### Finding the share of Ga replaced by In that gives Al2Ga3Sb4As (Imm2) the wanted lattice parameter b

At what share of Ga replaced by In does the lattice parameter b of Al2Ga3Sb4As (Imm2) come to 4.3957 Å, within 0.0090 Å? This is settled by calculations with the unnamed code using PBEsol. Only the settings 0, 33.3, 66.7, 83.3 and 100 % are accessible to the calculations, which restricts the comparison to these points.

The first run, at 33.3 %, gives 4.3405 Å. The result falls short of the target, but one run alone does not reveal which way to move, so a further calculation at 83.3 % follows and gives 4.4233 Å. Drawing a straight line through the last two points suggests roughly 67 %, so the run is made at the nearest setting, 66.7 %, which yields 4.3972 Å. This lies within the tolerance, and the search ended there.